The density of HfNiSn (half-Heusler) should come to 11.04 g/cm³, within 0.04 g/cm³. Runs with PET-OMAD-S in UPET search for the pressure that gives it. Settings are limited to 0, 4, 8 and 12 GPa.

The first run, at 0 GPa, gives 10.71 g/cm³. The current result is too low. This points to 8 GPa, because pressure raises the density, and the run at 8 GPa gives 11.34 g/cm³. A straight line through the last two runs reaches the target at about 4.2 GPa. The nearest available setting, 4 GPa, gives 11.05 g/cm³. This meets the target of 11.04 g/cm³ within tolerance, and no further runs are needed.